Finding the pressure that gives Ta3NbS10 (P4mm) a wanted mean nearest-neighbour distance

We want the mean nearest-neighbour distance of Ta3NbS10 (P4mm) to come to 2.322 Å, within 0.002 Å, by changing the pressure. Calculations with PET-OMat-S in UPET show when it does. The choice is limited to 0, 1, 2 and 4 GPa, the only settings at which runs can be made.

The first run, at 4 GPa, gives 2.288 Å.

Because pressure usually brings the atoms closer together, a value that is too low points to 2 GPa. That run gives 2.310 Å.

From the last two runs, a linear estimate puts the target at about 0.9 GPa. At 1 GPa, the nearest available setting, the result is 2.322 Å.

That is close enough to the target of 2.322 Å, and we are done after three runs.